# Finding the share of S replaced by Se at which LiS (P6_3/mmc) reaches a target volume per atom

At what share of S replaced by Se does LiS (P6_3/mmc) reach a volume per atom of 18.51 Å³, within 0.20 Å³? Calculations with r2SCAN+rVV10 in VASP 6.6.1 can answer that, as follows. The set of settings is fixed at 0, 25, 50, 75 and 100 %, and runs outside that set are not possible.

A first run at 25 % comes out at 16.88 Å³.

The result falls short of the target, but one point gives no direction. A run at 75 % gives 18.40 Å³.

That is within tolerance of the target, so the search stops here.